## A target density among crystals of space group R-3

Target: a density of 1.883 g/cm³, within 0.200 g/cm³, among 9 crystals of space group R-3. Each candidate is calculated in turn using PBE in VASP. The mean atomic mass of each candidate is already known and is listed below.

| candidate | mean atomic mass (u) |
|---|---|
| Be6S | 12.3 |
| Hf7N | 157.9 |
| Al6Ir | 50.6 |
| Sb | 121.8 |
| PtBF6 | 40.0 |
| Mn | 54.9 |
| In6O | 100.7 |
| GaAsSe3 | 76.3 |
| Zr2HfS6 | 61.5 |

Earlier results for crystals of space group R-3 show that those with a higher mean atomic mass mostly have a higher density, which guides the choice.

First comes PtBF6. Its density is 6.336 g/cm³.

That is too high. The next candidate has a lower mean atomic mass: Be6S (12.3 u), which gives 1.965 g/cm³.

Close enough to 1.883 g/cm³, so this crystal is the one looked for.